For ZrHfTi2O8 (C222), the biaxial strain in the (100) plane was sought at which the mean nearest-neighbour distance equals 2.0050 Å, within 0.0010 Å. The answer was obtained from vdW-DF calculations in SIESTA 5.4.2. The answer has to be looked for among -2, -1, 0, +1 and +2 %, since runs are possible at these settings only.

The search was started at 0 %, where 2.0166 Å was obtained. It is known that stretching a crystal usually moves its atoms apart. With the current value too high, the search was therefore moved to -1 %, where 2.0107 Å was found. From a straight line through the last two runs, the target is expected at about -2.0 %. The closest available setting is -2 %, and it gave 2.0052 Å. This agrees with the target of 2.0050 Å within the tolerance. In total, three runs were made.